Searching among crystals that contain aluminium for a set value of minimum direct gap

The question is which of 13 crystals that contain aluminium has a minimum direct gap of 3.083 eV, within 0.100 eV. The minimum direct gap is calculated one candidate at a time with r2SCAN in GPAW 26.7.0. The volume per atom of each candidate is known from earlier calculations. The values are listed below.

| candidate | structure | volume per atom (Å³) |
|---|---|---|
| Al3In2SbAs4 | Cm | 26.1 |
| Al5AsP4 | Imm2 | 21.0 |
| AlGa2As3 | Cm | 22.9 |
| YAlO3 | R-3c | 10.1 |
| CaAl2C2 | P-3m1 | 13.0 |
| AlGaCu2Te2Se2 | C2 | 24.5 |
| LiAlCd2Te4 | I-42m | 32.5 |
| ZrAl2PbO6 | I-42m | 10.4 |
| Al3InN4 | Pm-3m | 9.6 |
| CaHfAl2O6 | P4/mmm | 9.7 |
| ZnAl2S4 | spinel | 17.9 |
| Al2GaBAs4 | Cm | 20.5 |
| AlAs | zinc blende | 22.9 |

Earlier results for crystals that contain aluminium show that those with a larger volume per atom mostly have a smaller minimum direct gap. This trend guides the choice of candidates.

Candidate one is ZnAl2S4. Its calculated minimum direct gap is 2.914 eV. The result falls short of the target. So we choose CaAl2C2, whose volume per atom is smaller at 13.0 Å³. Its result is 2.255 eV. The result for CaAl2C2 runs against the rule. Clearly volume per atom is not the only factor. To raise the value, a crystal with a smaller volume per atom is needed. Al3InN4, with 9.6 Å³, gives 3.998 eV. The target is estimated at a volume per atom of about 11.4 Å³ by a straight line through the last two points, and ZrAl2PbO6, with 10.4 Å³, is the closest remaining choice. It gives 3.098 eV. This matches the target of 3.083 eV within the tolerance. It is the crystal that was sought.